At which strain along [001] under uniaxial stress does the volume per atom of SrNbO3 (P4/mbm) reach 12.634 Å³, within 0.005 Å³? This is determined here through LDA calculations in VASP. Calculations are available only at the following settings: -0.8, 0, +0.8 and +1.6 %.

The run at +1.6 % returns 12.663 Å³. At this stage the result is too high. It is known that stretching a crystal usually gives it more volume. The search therefore moves to 0 %, where the value is 12.600 Å³.

The straight line through the previous two results meets the target at about +0.86 %. Taking the nearest available setting, +0.8 %, the value obtained is 12.633 Å³. This lies within the tolerance, and the search ends here.